Screening crystals that contain germanium for a target mean nearest-neighbour distance

The aim here is to find which of 14 crystals that contain germanium has a mean nearest-neighbour distance of 1.960 Å within 0.040 Å, calculating the mean nearest-neighbour distance with WC in SIESTA 5.4.2 for one candidate at a time.

The candidates are listed below together with their mean atomic mass, known in advance.

| candidate | mean atomic mass (u) |
|---|---|
| TiGeO4 (P6_3mc) | 30.75 |
| Ge2Sb2Se5 (Cm) | 87.07 |
| Nb4GeC3 (P-43m) | 60.04 |
| MgNi4Ge (P-6m2) | 55.28 |
| Ge2SiN4 (R3m) | 32.77 |
| TiVGe2 (Pmm2) | 61.02 |
| Ge5C (P3m1) | 62.53 |
| SrGe4 (I4/mmm) | 75.63 |
| Zn2Ge (antifluorite) | 67.80 |
| Mg8SiGe3 (Pm-3m) | 36.70 |
| SiGe2Sn (Cm) | 73.01 |
| ZrGeO4 (Cmmm) | 37.98 |
| GeSn (P3m1) | 95.67 |
| SiGe4Sn3 (Cm) | 84.34 |

Earlier results for crystals that contain germanium show that those with a higher mean atomic mass mostly have a larger mean nearest-neighbour distance, and this guided the choice of candidates.

The first calculation, for GeSn, gives a mean nearest-neighbour distance of 2.647 Å. To bring the value down, the search moves to a lower mean atomic mass and takes MgNi4Ge (55.28 u), which gives 2.386 Å. Being too high, the result leads to TiGeO4, a candidate with a lower mean atomic mass of 30.75 u. Its calculation gives 1.761 Å. Drawing a straight line through the last two points gives a mean atomic mass of roughly 38.56 u for the target, and the nearest remaining candidate, ZrGeO4 (37.98 u), yields 1.955 Å. This is the crystal that was sought, and the search ends here.